The task is to find the biaxial strain in the (0001) plane at which the band gap of AlGa5N6 (P3m1) reaches 1.83 eV, within 0.01 eV. We answer this with PBE calculations in CP2K 2026.2. The workflow can run calculations only at -1.2, 0, +1.2 and +2.4 %.

A first run at +2.4 % yields 1.65 eV. The first run used the setting at one end of the available range, and its result was too low. That leaves only the settings on one side, so the workflow moves on to 0 %, which gives 1.89 eV. The target lies between the results at 0 % and +2.4 %, so the next run is at +1.2 %, between the two. It gives 1.82 eV. With that, the target is reached within the tolerance and the workflow stops.